This section finds the biaxial strain in the (010) plane giving Al3Ni2Cu3 (C2/m) a volume per atom of 11.971 Å³, within 0.030 Å³, using LDA calculations in CP2K. The permitted settings are -1.5, 0, +1.5 and +3 %. No other values can be requested.

A first calculation at +3 % gives 12.178 Å³. 0 % is chosen next. The value so far is too high, and stretching a crystal usually gives it more volume. The run with 0 % gives 11.766 Å³.

From the last two points, a straight line predicts the target at about +1.5 %. Running at +1.5 %, the nearest available value, gives 11.978 Å³. That lies within the tolerance, so no further runs are made.